To find which of 12 films that contain titanium reaches a density of states near the Fermi level of 0.467 states/eV per atom (within 0.020 states/eV per atom), I ran r2SCAN+D3(BJ)-ATM in the unnamed code on one candidate after another. For each candidate, the mean nearest-neighbour distance is known from earlier calculations and is shown below.

| candidate | crystal structure | film | mean nearest-neighbour distance (Å) |
|---|---|---|---|
| Ti3MoSi2C6(100) | C2 | 14.5 Å | 1.907 |
| Ti4O5(100) | I4/m | 6.6 Å | 1.973 |
| HfTiN2(001) | Pmmn | 5.3 Å | 2.125 |
| TiAl2(100) | Cmmm | 3.9 Å | 2.760 |
| TiAl2Ag(110) | P4/mmm | 6.1 Å | 2.764 |
| Ti2CN(11-20) | R-3m | 7.5 Å | 2.048 |
| HfTiSi3Ge(100) | C2 | 4.3 Å | 2.475 |
| TiWSi2Ge2(110) | F222 | 8.2 Å | 2.507 |
| ZrTiC2(110) | P4/mmm | 6.8 Å | 2.196 |
| LaTiO3(100) | Pnma | 11.2 Å | 2.046 |
| TiGe2(100) | Fddd | 3.7 Å | 2.517 |
| TiIrO4(100) | Cmmm | 9.5 Å | 1.917 |

I chose the next candidate using a trend from earlier results: for films that contain titanium, a larger mean nearest-neighbour distance mostly means a higher density of states near the Fermi level.

First I calculated LaTiO3(100) and got 0.420 states/eV per atom. To bring the value up, HfTiN2(001) is chosen for its larger mean nearest-neighbour distance (2.125 Å). Result: 0.337 states/eV per atom. That result for HfTiN2(001) goes against the trend, so the mean nearest-neighbour distance alone doesn't decide it. I continued from this point. To bring the value up, HfTiSi3Ge(100) is chosen for its larger mean nearest-neighbour distance (2.475 Å). Result: 0.470 states/eV per atom. This crystal is the one I was searching for.